CaCo2O4 (Cmcm): finding the right biaxial strain in the (001) plane for a target density

We want the density of CaCo2O4 (Cmcm) at 5.93 g/cm³, within 0.01 g/cm³, and need the biaxial strain in the (001) plane that gets us there. Method: LDA, program: the unnamed code. The available settings are limited to -2.25, -1.5, -0.75 and 0 %, and the answer must be sought among these.

The first run, at 0 %, gives 5.84 g/cm³. The value so far is too low. Since stretching a crystal usually lowers its density, the next run uses -1.5 %, which gives 5.93 g/cm³. This falls within the tolerance of the target, and the search ends after two runs.